Among 8 crystals of space group R-3m, the goal is a maximum zone-centre phonon frequency without LO shift of 513.02 cm⁻¹, within 20.00 cm⁻¹. Candidates are calculated individually with PET-OMat-S using UPET.

The volume per atom values below come from earlier calculations, one for each candidate.

| candidate | volume per atom (Å³) |
|---|---|
| CuIr | 13.44 |
| Nb3V2N5 | 10.15 |
| MnCo2Ni2 | 10.84 |
| CeY | 30.94 |
| Zr2C | 17.33 |
| HfCdBi2 | 28.41 |
| RbBiTe2 | 39.95 |
| MgFeO2 | 10.12 |

Earlier results show that, for crystals of space group R-3m, those with a larger volume per atom mostly have a lower maximum zone-centre phonon frequency without LO shift. The choice of candidates follows this. First up is CuIr, and its maximum zone-centre phonon frequency without LO shift is 241.01 cm⁻¹. The value is below the target. A crystal with a smaller volume per atom is needed, so I took MgFeO2 (volume per atom of 10.12 Å³), and it gives 510.27 cm⁻¹. This crystal matches the target within tolerance, which ends the search.